Which of the 15 crystals that contain silicon has a density of 5.6 g/cm³? A result within 0.2 g/cm³ is accepted, and the density is obtained for each candidate separately from PBE calculations in SIESTA. The following table gives the known mean atomic mass of every candidate.

```
candidate	mean atomic mass (u)
Hf2TaVSi4 (Pmmm)	87.65
ZrVSi2 (Pmc2_1)	49.58
La2CoPdSi4 (Amm2)	69.44
SnSiO4 (P2_1/c)	35.13
Co3RuSi8 (Cmmm)	41.88
CoAgSi2 (Pmc2_1)	55.74
NaLi2Si (I4/mmm)	16.24
NbSi2 (P6/mmm)	49.69
Ti2PdPtSi4 (Pm)	63.70
Si3Sn2 (Cm)	64.33
Ni4SiSn (P-6m2)	63.59
MoSi (P2_13)	62.02
Mg3SiGe2N6 (P31m)	27.53
ZrAgSi2 (P4/nmm)	63.82
NiPtSi2 (P4mm)	77.49
```

The selection is guided by earlier results for crystals that contain silicon, in which a higher mean atomic mass mostly accompanies a higher density. A first calculation is made for NaLi2Si, giving 1.5 g/cm³. As the result is too low, CoAgSi2 is taken next, its mean atomic mass of 55.74 u being higher. The calculation gives 6.4 g/cm³. From a linear estimate based on the last two results, the target should be met at a mean atomic mass near 49.29 u. The closest candidate left is ZrVSi2, with 49.58 u, for which 5.2 g/cm³ is obtained. Drawing a straight line through the two most recent results places the target near a mean atomic mass of 51.63 u. The candidate closest to this is NbSi2 (49.69 u), which yields 5.5 g/cm³. This crystal meets the target within the tolerance, and no further candidates are examined after four runs.